Selecting from boron-doped crystals that contain oxygen a crystal with a wanted gap between filled and empty levels

Find, among 8 boron-doped crystals that contain oxygen, one with a gap between filled and empty levels of 0.33 eV within 0.01 eV. Each candidate is calculated in turn with PBE in the unnamed plane-wave code. From earlier calculations, the candidates have the following values of change in volume per atom.

```
candidate,crystal structure,defect,change in volume (%)
Mg3Zn2O5,Immm,"B-doped, cell of 50 atoms",1.06
MgHfSi2O7,C2,"B-doped, cell of 33 atoms",-1.87
Si2GeO6,C2,"B-doped, cell of 36 atoms",-3.32
SiO2,P1,"B-doped, cell of 24 atoms",-6.06
Si3Se2O4,C2,"B-doped, cell of 27 atoms",-1.98
SiGeO4,Cmmm,"B-doped, cell of 48 atoms",0.93
Mg2SiSnO6,R3,"B-doped, cell of 40 atoms",1.43
Na2CO3,C2/m,"B-doped, cell of 48 atoms",0.55
```

Use the trend found earlier for boron-doped crystals that contain oxygen: a larger change in volume per atom mostly means a smaller gap between filled and empty levels. The first candidate is B-doped MgHfSi2O7, with a gap between filled and empty levels of 0.26 eV. To bring the value up, we choose a smaller change in volume per atom. B-doped Si2GeO6 has −3.32 % and gives 0.11 eV. With B-doped Si2GeO6, the result departs from the target despite the rule of thumb. Change in volume per atom is therefore not everything, and we proceed. Since the value is too low, B-doped SiO2 follows, its change in volume per atom being smaller at −6.06 %. It yields 0.33 eV. B-doped SiO2 meets the target with 0.33 eV, after three runs.